# Screening crystals of space group I-42m by volume per atom

Which of 11 crystals of space group I-42m has a volume per atom of 25.145 Å³, within 0.800 Å³? Volume per atom is calculated one candidate at a time with SevenNet-0 in SevenNet 0.13.0. The candidates, with mean atomic mass as already known:

\begin{tabular}{lr}
\hline
candidate & mean atomic mass (u) \\
\hline
Hf2InAgO6 & 68 \\
Li2HgSiTe4 & 94 \\
Zr3TiO8 & 37 \\
ZrZnCu2Se4 & 75 \\
ZrTi3O8 & 30 \\
Au2HgSiTe4 & 142 \\
BaZrAl2Se6 & 76 \\
Ag2HgSiTe4 & 119 \\
BaHfTi2O6 & 51 \\
FeCu2GeS4 & 48 \\
BaZrAl2O6 & 38 \\
\hline
\end{tabular}

Among crystals of space group I-42m, a higher mean atomic mass has mostly gone with a larger volume per atom in earlier results. The choice follows this.

Zr3TiO8 first: 11.427 Å³.

That is too low, so the next candidate has a higher mean atomic mass: BaZrAl2Se6, with 76 u. It gives 23.867 Å³.

The result is too low, so Li2HgSiTe4 follows, its mean atomic mass higher at 94 u. Result 30.953 Å³.

The search ended without a match after three runs. From the results so far and the search rule, the wanted crystal should have a mean atomic mass between 76 u and 94 u, but no untried candidate falls in that range. The closest result was that of BaZrAl2Se6, at 23.867 Å³.